At what strain along [010] under uniaxial stress does the minimum direct gap of ZrTiO4 (Cm) come to 3.260 eV, within 0.002 eV? To answer this, we ran calculations with PBEsol in VASP 6.6.1 at a sequence of settings. The calculations could only be carried out at -1.6, -0.8, 0, +0.8 and +1.6 %, so the answer has to be read from these settings.

We began at -0.8 % and obtained 3.265 eV.

The result lay too high. To learn which way to move, we ran a second calculation at +0.8 %, giving 3.223 eV.

The runs at -0.8 % and +0.8 % enclose the target, and a run at 0 %, between the two, gave 3.253 eV.

The settings -0.8 % and 0 % are neighbours, and the target of 3.260 eV lies between their results, yet both miss it by more than the tolerance allows. The closest result came from -0.8 %, at 3.265 eV, and a linear interpolation suggests the target would be reached at about -0.47 %.

All of the runs described above appear in the next table, listed in the sequence in which they were made.

```
strain (%)  minimum direct gap (eV)
-0.8                          3.265
0.8                           3.223
0                             3.253
```